Among 11 crystals with the fluorite structure, one with an elastic constant C11 of 202 GPa is wanted, to within 10 GPa. The elastic constant C11 is obtained for each candidate in turn with SevenNet-l3i5, using SevenNet 0.13.0.

For each candidate, the formation energy is already known from previous calculations and is tabulated below.

| candidate | formation energy (eV/atom) |
|---|---|
| NiW2 | 0.6801 |
| TiO2 | -2.7567 |
| NiCu2 | 0.3756 |
| ZrO2 | -3.2785 |
| CoMo2 | 0.5802 |
| CrH2 | 0.0485 |
| PtW2 | 0.6597 |
| NiSi2 | -0.3610 |
| HfO2 | -3.4705 |
| CoSi2 | -0.4944 |
| SnO2 | -1.3954 |

In earlier results for crystals with the fluorite structure, a lower elastic constant C11 was mostly found where the formation energy was higher. This relation, limited to crystals with the fluorite structure, is used to select candidates.

1. The first candidate is ZrO2, with an elastic constant C11 of 459 GPa.
2. Since the result exceeds the target, CoSi2 is chosen next for its higher formation energy of -0.4944 eV/atom. Its value is 203 GPa.

The search therefore ends here, after two runs, with this crystal as the answer.